Biaxial strain in the (001) plane as a control parameter for the band gap of Al2InAs2N (I-4m2)

The target is a band gap of 0.48 eV for Al2InAs2N (I-4m2), with an accepted deviation of 0.02 eV. The required biaxial strain in the (001) plane is found from a series of HSE06 calculations in VASP. The geometries are those obtained from an earlier relaxation with r2SCAN. Only the settings -1, 0, +1 and +2 % are available for runs.

The search is started at 0 %, where 0.33 eV is found. This value is below the target. Since the direction of the required change cannot be inferred from a single run, a second run is made at +2 %, which gives 0.61 eV. From a linear estimate based on the last two results, the target is expected near +1.1 %. The closest setting that can be used is +1 %, where 0.48 eV is obtained. This result is accepted as within the tolerance, and the search is concluded.